Exercise: adjusting the share of C replaced by Si to set the density of C (diamond)

For C (diamond), which share of C replaced by Si gives a density of 2.54 g/cm³, to within 0.06 g/cm³? Calculations with r2SCAN, run in the unnamed plane-wave code, will tell us. The set of available settings is limited to 0, 25, 50, 87.5 and 100 %.

Starting at 25 %, we obtain 3.33 g/cm³. This lies above the target, and one point alone does not tell us which way to move. At 50 % we obtain 3.22 g/cm³. Not far enough yet, so the next run goes further, to 100 %. The result is 2.31 g/cm³. A linear estimate from the last two runs puts the target at about 87 %. The nearest setting we can use is 87.5 %, giving 2.50 g/cm³. That is within the tolerance, so the search finishes after four runs.

For reference, all of the runs are collected in the following table in the order they were made.

| share replaced (%) | density (g/cm³) |
|---|---|
| 25 | 3.33 |
| 50 | 3.22 |
| 100 | 2.31 |
| 87.5 | 2.50 |